## Share of Si replaced by Ge as a handle on the mean nearest-neighbour distance of Si (Ia-3)

We look for the share of Si replaced by Ge at which Si (Ia-3) has a mean nearest-neighbour distance of 2.34 Å, within 0.01 Å, using Tersoff in LAMMPS. Keep in mind that runs can be done only at 0, 25, 62.5, 87.5 and 100 %.

Starting at 62.5 %, we get 2.37 Å. We are above the target and cannot yet tell which way to move, so we run at 100 %. The result is 2.40 Å. A straight line through the two latest results hits the target at about 25 %. The closest setting is 25 %, with a result of 2.34 Å. That is close enough to the target of 2.34 Å, and the search stops.

The runs described above are listed here in the sequence in which they were done.

| share replaced (%) | mean nearest-neighbour distance (Å) |
|---|---|
| 62.5 | 2.37 |
| 100 | 2.40 |
| 25 | 2.34 |